Of 9 crystals of two elements, I want the one whose electronic permittivity is 8.14, within 0.20. Calculations with LDA in Quantum ESPRESSO are done for one candidate at a time. These calculations start from structures relaxed earlier with PBEsol.

Earlier calculations already give the minimum direct gap for every candidate. These values are collected in the following table.

| candidate | minimum direct gap (eV) |
|---|---|
| LiH (rock salt) | 2.59 |
| KH (rock salt) | 3.06 |
| BeO (wurtzite) | 7.63 |
| MgS (zinc blende) | 3.22 |
| LiF (rock salt) | 9.03 |
| BN (zinc blende) | 8.73 |
| GeO2 (P3_221) | 3.36 |
| TiO2 (P4_2/nmc) | 2.42 |
| GeC (zinc blende) | 3.47 |

Among crystals of two elements, the minimum direct gap and the electronic permittivity have mostly moved in opposite directions in earlier results: where the minimum direct gap is larger, the electronic permittivity is usually lower. The search uses this as a guide.

Starting with LiF, the electronic permittivity is 2.09.

That is too low, so the next candidate should have a smaller minimum direct gap: TiO2, with 2.42 eV. It gives 8.10.

That matches the target of 8.14, and the search stops after two runs.